## Required biaxial strain in the (0001) plane for a given strain normal to the plane of LiCoO2 (R-3m)

I want to know at what biaxial strain in the (0001) plane the strain normal to the plane of LiCoO2 (R-3m) comes to 0.383 %, within 0.080 %, and I determine this from PET-OMAD-S calculations run in UPET. Runs are available only at -1.5, -0.75, +0.75 and +1.5 %.

Starting point: +1.5 %, with a result of -0.760 %. The value so far is too low. Since a crystal that is stretched in a plane usually gets thinner across it, I moved to -0.75 %, which gave 0.374 %. -0.75 % meets the target with 0.374 %, so the search ends after two runs.